Which of 16 crystals that contain mercury has a maximum zone-centre phonon frequency without LO shift of 463 cm⁻¹, within 7 cm⁻¹, is determined with Stillinger-Weber in LAMMPS, the maximum zone-centre phonon frequency without LO shift being calculated for one candidate at a time.

The table below lists the bulk modulus of the candidates as known from earlier calculations.

```
candidate     structure  bulk modulus (GPa)
Hg4Te2SeS         P-42m               48.99
ZnHg5Te6           P31m               43.94
CdHg4Se5           Imm2               51.99
Zn4HgS5           I-4m2               74.69
CdHg2Te3             Cm               42.41
ZnHg4Te5           Imm2               44.23
CdHg4S5             R3m               67.03
Cd7HgSe8             Cm               53.29
Zn2Hg6Te6SeS        R3m               48.37
Hg2SeS              R3m               59.48
Zn2HgTeSe2         P3m1               61.58
CdHgS2             P3m1               64.72
Zn2HgSe3           Imm2               59.72
Zn2Hg3Se2S3         R3m               70.57
Cd4HgSe5          I-4m2               53.14
Zn3HgTe3Se          R3m               53.27
```

Earlier results for crystals that contain mercury indicate that a higher bulk modulus mostly comes with a higher maximum zone-centre phonon frequency without LO shift, and the candidates are chosen with this in mind. The first candidate is Zn3HgTe3Se, for which a maximum zone-centre phonon frequency without LO shift of 301 cm⁻¹ is obtained. This is too low, so a crystal with a higher bulk modulus is taken next: Zn4HgS5, with 74.69 GPa. It gives 462 cm⁻¹. The target value of 463 cm⁻¹ is reached with this crystal, after two runs in total.